At which biaxial strain in the (100) plane does the volume per atom of BaTiO3 (P4mm) come to 13.53 Å³, within a tolerance of 0.02 Å³? This is established through calculations with MACE-MPA-0 using MACE. Only the settings -1, -0.5, 0, +0.5 and +1 % are accessible to calculation.

The starting point is 0 %, which gives 13.44 Å³. It is known that stretching a crystal usually gives it more volume. As the value at this stage is too low, the search proceeds to +0.5 %, which gives 13.52 Å³. The value falls within the accepted tolerance, which brings the search to an end after two runs.